Goal: among 12 films with (100) faces, find one with an ionisation energy of 6.696 eV (tolerance 0.100 eV). Each candidate is calculated separately in SIESTA at the BLYP level. The crystal structures were relaxed beforehand with PBE.

Each candidate already has a calculated band gap. These are:

<table>
<tr><th>candidate</th><th>crystal structure</th><th>film</th><th>band gap (eV)</th></tr>
<tr><td>TiSiO4(100)</td><td>Cmmm</td><td>12.6 Å</td><td>1.356</td></tr>
<tr><td>Ga5Sb2As2P(100)</td><td>Imm2</td><td>8.3 Å</td><td>0.972</td></tr>
<tr><td>Ga2InAsP2(100)</td><td>Imm2</td><td>4.0 Å</td><td>1.817</td></tr>
<tr><td>Sc2GeTe3Se(100)</td><td>Imm2</td><td>8.7 Å</td><td>0.521</td></tr>
<tr><td>As2Te3(100)</td><td>C2/m</td><td>13.9 Å</td><td>0.584</td></tr>
<tr><td>ScAlGa2O6(100)</td><td>–</td><td>12 Å, Sc at the surface</td><td>3.364</td></tr>
<tr><td>AlGa2InO6(100)</td><td>–</td><td>12 Å, In at the surface</td><td>2.316</td></tr>
<tr><td>ScSnSe2I(100)</td><td>I-4m2</td><td>9.0 Å</td><td>1.360</td></tr>
<tr><td>AlGaO3(100)</td><td>–</td><td>12 Å, Al at the surface</td><td>2.997</td></tr>
<tr><td>Ga3SbAs2(100)</td><td>I-4m2</td><td>8.4 Å</td><td>0.649</td></tr>
<tr><td>Al2O3(100)</td><td>C2/m</td><td>5.8 Å</td><td>4.356</td></tr>
<tr><td>Si5Ge(100)</td><td>I-4m2</td><td>5.9 Å, H-capped</td><td>1.676</td></tr>
</table>

Choice of candidate uses a trend from earlier results: among films with (100) faces, those with a larger band gap mostly have a higher ionisation energy.

Starting with ScSnSe2I(100), the ionisation energy comes out at 5.312 eV.

The result is below target. Next comes AlGaO3(100), whose band gap is larger at 2.997 eV, and it gives 6.652 eV.

This is the crystal that was looked for, so the search stops here.